For CdTe (wurtzite), we look for the strain along [0001] under uniaxial stress at which the uniaxial stress equals -0.30 GPa within 0.06 GPa. Each run uses HSE06 in the unnamed plane-wave code. The setting must come from the list -1, -0.5, +0.5 and +1 %, as these are the only values at which a run is possible.

We start the search at -1 %, which gives -0.55 GPa.

So far the value is too low. Given that more stretching needs more tensile stress, the search turns to +0.5 %, where the calculation yields 0.27 GPa.

A linear estimate from the last two runs places the target near -0.54 %. We run at -0.5 %, the closest available setting, and obtain -0.27 GPa.

This meets the target -0.30 GPa within the tolerance and ends the search after three runs.